This memo sets out a search among 14 crystals that contain potassium for an electronic permittivity of 2.7 within 0.1, calculating one candidate at a time with PBE in Quantum ESPRESSO. Earlier calculations give the following values of minimum direct gap for the candidates.

```
candidate         structure  minimum direct gap (eV)
K4NaCl5                I4/m                    4.984
KBr               rock salt                    4.338
K2PtCl4              P4/mmm                    1.841
KNbF6              P4_2/mcm                    5.487
KLi6BiO6               R-3m                    1.537
KHF2                 I4/mcm                    6.975
KCdF3      cubic perovskite                    4.517
KGaF4                 I-4m2                    5.199
K2CaC2O6               R-3m                    4.386
KNaCl2                P-3m1                    4.909
KI                NiAs type                    3.772
K3BrCl2                Immm                    4.624
K2Se           antifluorite                    2.237
CsK3Cl4               Pm-3m                    4.605
```

Among crystals that contain potassium, a larger minimum direct gap has generally gone with a lower electronic permittivity in earlier results, and the search is steered accordingly. The first calculation, for CsK3Cl4, yields 2.3. This is below the target, so a crystal with a smaller minimum direct gap was chosen next: KI, whose minimum direct gap is 3.772 eV. It gives 2.8. That identifies the crystal sought. The search is complete after two runs.